**Finding a crystal with a given Debye temperature among crystals of space group Pm-3m**

Target Debye temperature 209.8 K, tolerance 10.0 K, among 11 crystals of space group Pm-3m. Calculations one candidate at a time, MACE-MPA-0 in MACE. Mean nearest-neighbour distance of each candidate, from earlier calculations:

| candidate | mean nearest-neighbour distance (Å) |
|---|---|
| Sc3GaO | 2.369 |
| Mg3InB | 2.488 |
| Ca3PN | 2.567 |
| La3YN | 2.831 |
| Zr3HfN4 | 2.295 |
| Sn4Se3S | 3.004 |
| Ti3SnC | 2.283 |
| ZrIn3N4 | 2.360 |
| Cr4CN3 | 2.017 |
| GaIn3As4 | 2.821 |
| Hf3NbC4 | 2.307 |

The choice of candidate relies on earlier results for crystals of space group Pm-3m, in which a larger mean nearest-neighbour distance mostly came with a lower Debye temperature. First run on Sc3GaO: 494.6 K. A larger mean nearest-neighbour distance should lower the result. Candidate La3YN (2.831 Å) gives 233.2 K. Since the value is above the target, Sn4Se3S follows, with its larger mean nearest-neighbour distance of 3.004 Å. It gives 208.3 K. This crystal meets the target within tolerance, found after three runs. End of search.